Here we search 15 crystals that contain phosphorus for a transverse speed of sound of 2.518 km/s, allowing 0.080 km/s either way. Every calculation is a PET-MAD-S 1.6+D3(BJ) run in UPET 0.3.1, made for one candidate before moving on.

We begin with the volume per atom of each candidate, known from previous calculations and set out below.

```
candidate        structure  volume per atom (Å³)
TaRuP         half-Heusler                  16.5
Al4AsP3                 Pm                  20.8
Li2Zn2AsP            P-4m2                  15.9
AlGaIn2As2P2          Fmm2                  23.8
Al3In3As2P4             Cm                  23.5
TaNbP2                  C2                  15.6
AlB2PN2                 Cm                  13.1
CaAlPO              P6_3mc                  17.2
Al3InSbAsP2           Pmm2                  24.1
GaInAsP               Pmm2                  23.8
In6Sb2As3P            Pmm2                  29.5
GaIn2As2P            P-4m2                  25.2
AlGa3In2AsP5            P1                  22.1
Al2B3As2P3              Cm                  15.3
TaNbP2                  P1                  15.6
```

Previous results for crystals that contain phosphorus suggest that a larger volume per atom generally accompanies a lower transverse speed of sound. The choice of candidate is guided by this.

The search opens with AlGa3In2AsP5, which gives 3.059 km/s. The result is above the target. The next candidate should have a larger volume per atom, and Al3InSbAsP2, at 24.1 Å³, gives 2.980 km/s. To bring the value down, we move to GaIn2As2P, whose volume per atom of 25.2 Å³ is larger. Its result is 2.475 km/s. This crystal is therefore the one we wanted, found after three runs.